## Searching crystals that contain magnesium for a target band gap

We are looking for a crystal among 9 crystals that contain magnesium whose band gap is 2.825 eV, give or take 0.300 eV. Each candidate is calculated separately with GLLB-SC in GPAW 26.7.0. Structure relaxation was done beforehand, using r2SCAN.

The table below lists the mean atomic mass of each candidate, which is already known.

```
candidate,structure,mean atomic mass (u)
MgZnTe2,P3m1,86
MgO,rock salt,20
Mg3Zn3Cd2S8,Cmm2,47
Mg5CdSe4S2,Cm,51
MgCdSe2,P-6m2,74
MgTe2,Pa-3,93
Mg2TeS,P4/mmm,52
MgF2,Pa-3,21
MgZn3Cd2O6,Cm,45
```

We can use a trend from earlier results here. For crystals that contain magnesium, those with a higher mean atomic mass mostly have a smaller band gap.

For Mg3Zn3Cd2S8, the first crystal we try, the result is 3.929 eV. Since the result is too high, the next candidate should have a higher mean atomic mass. We take Mg2TeS (52 u) and get 2.655 eV. With this result, the crystal we were after has been found.